## Matching a wanted volume per atom within crystals of space group P4/mmm

Among 12 crystals of space group P4/mmm, one is sought whose volume per atom is 17.903 Å³ within 0.800 Å³. Calculations with PET-OMAD-S in UPET 0.3.1 are run on one candidate after another.

Already known for all candidates is the mean atomic mass, listed below.

| candidate | mean atomic mass (u) |
|---|---|
| InCu6Sn | 76.9 |
| WSnO4 | 61.1 |
| Ni4CuAgSn2 | 80.5 |
| Cs2YAgI6 | 122.4 |
| TiAlC2 | 24.7 |
| La2SeS | 97.2 |
| La6MgAl | 110.6 |
| LaGa6Pd | 83.0 |
| Co2IrSi3 | 65.7 |
| CaHfAg2Sn4 | 113.6 |
| KNaH2 | 16.0 |
| NbW3 | 161.1 |

The choice is guided by earlier results for crystals of space group P4/mmm. There, crystals with a higher mean atomic mass mostly had a larger volume per atom. The search opens with La2SeS, whose volume per atom is 25.784 Å³. The last result sits above the target. Next comes Co2IrSi3, with its lower mean atomic mass of 65.7 u, and it gives 11.307 Å³. The linear estimate is a mean atomic mass of about 80.1 u. Ni4CuAgSn2, whose mean atomic mass is 80.5 u, comes nearest and gives 13.435 Å³. Since the result is too low, we turn to LaGa6Pd, which has a higher mean atomic mass (83.0 u). It gives 18.656 Å³. This is the one. No further candidates are needed.